# Matching a required effective electron mass within crystals of four elements

This memo records a search among 12 crystals of four elements for an effective electron mass of 0.820 mₑ within 0.040 mₑ, calculating one candidate at a time with LDA in the unnamed code.

Known minimum direct gaps of the candidates, from earlier calculations, are as follows.

| candidate | structure | minimum direct gap (eV) |
|---|---|---|
| LuScAl2O6 | I-42m | 3.001 |
| BaZrTi2O7 | Imma | 2.455 |
| BaZr2PbO6 | Pmm2 | 3.553 |
| MgIn2SiO6 | I4/m | 0.921 |
| Y3GaInN5 | R3m | 1.464 |
| ZnIn2SiO6 | I4/m | 1.056 |
| ScAlGa2O6 | Cm | 3.491 |
| Al6Sb3As2P | P3m1 | 0.465 |
| Ga2In2N3F3 | R3 | 0.768 |
| Li2TaNbO6 | C2 | 3.734 |
| LuSc2BiO6 | P4/mmm | 1.348 |
| LaLuNb2O8 | C2 | 3.666 |

Earlier results for crystals of four elements show that a larger minimum direct gap mostly goes with a larger effective electron mass. This guides the choice among crystals of four elements. The first candidate is Li2TaNbO6, with an effective electron mass of 1.357 mₑ. Since the value exceeds the target, Y3GaInN5 is chosen next for its smaller minimum direct gap of 1.464 eV. Result: 0.425 mₑ. From a straight line through the two latest results, the target corresponds to a minimum direct gap of about 2.426 eV. The next candidate is BaZrTi2O7, at 2.455 eV, with a result of 0.818 mₑ. This crystal satisfies the requirement, so no further candidates are checked. Total: three runs.